Suppose we want the density of Ta2CN (P3m1) to be 12.4 g/cm³, within 0.1 g/cm³. At which biaxial strain in the (0001) plane does this happen? We find out through calculations with r2SCAN, run in the unnamed plane-wave code. Only -3, -2, -1 and 0 % are available as settings for the runs, and any answer must be chosen from among them.

We begin with a first run at 0 %, which gives 12.0 g/cm³. With a value that is too low, we can use what physics tells us to pick the next setting. In this case stretching a crystal usually lowers its density, which points toward -2 %, and that setting gives 12.2 g/cm³. We moved the right way, but the target has not been reached yet. The next run, further on at -3 %, gives 12.4 g/cm³. That result is close enough to the target, 12.4 g/cm³, and the search ends after three runs.